Calculations with SevenNet-0 in SevenNet were run on one candidate at a time to find which of 13 crystals of space group P3m1 that contain selenium had an elastic constant C11 of 69.1 GPa, within 2.0 GPa. Earlier calculations had already given formation energy for every candidate. These values are listed below.

| candidate | formation energy (eV/atom) |
|---|---|
| Mn2HgTe2Se | -0.182 |
| MgHgTeSe | -0.584 |
| Zn6TeSeS4 | -0.703 |
| MgZn5Se3S3 | -0.853 |
| Zn3Te2Se | -0.550 |
| HgCdSe2 | -0.417 |
| Cd2TeSe | -0.544 |
| Cd6TeSe5 | -0.600 |
| Zn6TeSe5 | -0.670 |
| MgZn5Cd2Se8 | -0.747 |
| Hg6TeSe5 | -0.202 |
| Zn6Hg2SeS7 | -0.603 |
| Zn2Be2SeS3 | -0.841 |

For crystals of space group P3m1 that contain selenium, earlier results indicated that elastic constant C11 mostly fell as formation energy rose, with a higher formation energy giving a lower elastic constant C11. Candidates were chosen accordingly.

1. Starting with HgCdSe2, the result was 57.7 GPa.
2. The value was too low. The search moved to a lower formation energy with Cd2TeSe (-0.544 eV/atom), which gave 46.0 GPa.
3. The result for Cd2TeSe did not follow the rule of thumb and moved away from the target. Formation energy was evidently not all that mattered, and further candidates were calculated. Being too low, the value called for a crystal with a lower formation energy. MgZn5Cd2Se8, at -0.747 eV/atom, was chosen and gave 73.6 GPa.
4. A straight line through the last two results gave about -0.714 eV/atom for the formation energy at the target. The candidate left closest to this was Zn6TeSeS4, at -0.703 eV/atom, and it gave 95.3 GPa.
5. With Zn6TeSeS4, the value went the wrong way despite the rule of thumb, so formation energy was not the only factor. The search was continued. Being too high, the value called for a crystal with a higher formation energy. Zn3Te2Se, at -0.550 eV/atom, was chosen and gave 68.3 GPa.

The tolerance was met with this crystal, and the search ended.